Suppose we want the electron–phonon coupling constant of ZrN (rock salt) to be 0.91, within 0.01. At which biaxial strain in the (001) plane does this happen? We find out through calculations with r2SCAN, run in the unnamed code. Only 0, +1.2, +2.4 and +3.6 % are available as settings for the runs, and any answer must be chosen from among them.

Our first calculation, at 0 %, yields 0.85.

Since the first run sat at the edge of the available settings and its value was too low, all remaining candidates lie on one side. Of these, +2.4 % comes next, and it gives 1.00.

A straight line through the last two runs reaches the target at about +1.0 %. The nearest setting available is +1.2 %, and it gives 0.91.

That result is close enough to the target, 0.91, and the search ends after three runs.

Before moving on, let us collect the runs we have just described in one table, keeping the order in which they were done.

```json
[
  {"strain (%)": 0, "electron–phonon coupling λ": 0.85},
  {"strain (%)": 2.4, "electron–phonon coupling λ": 1.00},
  {"strain (%)": 1.2, "electron–phonon coupling λ": 0.91}
]
```